At which biaxial strain in the (001) plane does the mean nearest-neighbour distance of TiCo (CsCl type) reach 2.555 Å, within 0.002 Å? This is determined here through PBEsol calculations in GPAW 26.7.0. Only the settings -3, -1.5, 0, +1.5 and +3 % are accessible to the calculations.

The search begins at 0 %, which gives 2.548 Å. At this stage the result is too low. It is known that stretching a crystal usually moves its atoms apart. The search therefore moves to +3 %, where the value is 2.565 Å.

A linear estimate from the last two results places the target near +1.2 %. At +1.5 %, the closest setting available, the value is 2.559 Å. The search ends without a suitable setting. Settings 0 % and +1.5 % are adjacent and bracket the target of 2.555 Å, but both results fall outside the tolerance. Of the two, +1.5 % comes closest, at 2.559 Å. A straight line between them would meet the target near +1.0 %.